The question: which of 13 crystals that contain germanium has a minimum direct gap of 1.76 eV, within 0.10 eV? The minimum direct gap is calculated with r2SCAN+D3(BJ) in GPAW, for one candidate at a time. Structural relaxation was done first, with r2SCAN, not with the method used for the values here.

The mean atomic mass is already known for every candidate. It is listed below.

```json
[
  {"candidate": "CaCu2GeSe4", "structure": "I-42m", "mean atomic mass (u)": 69.5},
  {"candidate": "MgGeN2", "structure": "I-42d", "mean atomic mass (u)": 31.2},
  {"candidate": "K2GeSnI6", "structure": "Pm", "mean atomic mass (u)": 103.1},
  {"candidate": "Si3Ge3N8", "structure": "Cc", "mean atomic mass (u)": 29.6},
  {"candidate": "Si6GeC5", "structure": "P31m", "mean atomic mass (u)": 25.1},
  {"candidate": "CsGeIBr2", "structure": "P4/mmm", "mean atomic mass (u)": 98.4},
  {"candidate": "Mg2Ge", "structure": "antifluorite", "mean atomic mass (u)": 40.4},
  {"candidate": "CdGeN2", "structure": "I-42d", "mean atomic mass (u)": 53.3},
  {"candidate": "Si3GeO8", "structure": "P3", "mean atomic mass (u)": 23.7},
  {"candidate": "Cs3AgGe4", "structure": "Pmmn", "mean atomic mass (u)": 99.6},
  {"candidate": "SiGe3O8", "structure": "R-3", "mean atomic mass (u)": 31.2},
  {"candidate": "GeO2", "structure": "rutile", "mean atomic mass (u)": 34.9},
  {"candidate": "KGeI3", "structure": "cubic perovskite", "mean atomic mass (u)": 98.5}
]
```

We use a rule from earlier results for crystals that contain germanium. A higher mean atomic mass usually comes with a smaller minimum direct gap. This guides the choice. SiGe3O8 comes first. Its minimum direct gap is 2.35 eV. Too high. The next candidate should have a higher mean atomic mass. We take CdGeN2 (53.3 u), which gives 1.22 eV. The last two results, joined by a straight line, point to a mean atomic mass of roughly 42.7 u. Next: Mg2Ge (40.4 u), result 1.72 eV. This crystal meets the target of 1.76 eV. The search is complete.